We seek a crystal among 10 crystals that contain boron with an elastic constant C44 of 57.0 GPa, within 9.0 GPa. The elastic constant C44 is computed for one candidate at a time. The calculations use PBEsol in VASP. Each candidate's volume per atom was calculated before. The values are listed here.

| candidate | structure | volume per atom (Å³) |
|---|---|---|
| Al2BAs2P | P3m1 | 19.011 |
| In2BSb3 | I-4m2 | 28.391 |
| AlGa2BN4 | P-42m | 9.574 |
| B2TeC | I-42d | 11.328 |
| YAg3B | Pm-3m | 17.275 |
| Al5BAs6 | P3m1 | 21.411 |
| HfRh3B | Pm-3m | 13.535 |
| HfTa3B8 | P6/mmm | 9.197 |
| MoB3 | R-3m | 9.050 |
| Ga3B2P5 | R3m | 16.525 |

The choice rests on earlier results for crystals that contain boron. There, a larger volume per atom mostly comes with a lower elastic constant C44. The search begins with In2BSb3. It gives 29.4 GPa. The value is too low. We choose Al5BAs6, whose volume per atom is smaller, at 21.411 Å³. It returns 32.6 GPa. The result lies below the target. So we move to a smaller volume per atom. Al2BAs2P, with 19.011 Å³, gives 44.1 GPa. Draw a straight line through the last two points. It meets the target near a volume per atom of 16.319 Å³. Ga3B2P5 is closest, at 16.525 Å³, and yields 61.3 GPa. This crystal fits. The search is complete after four runs.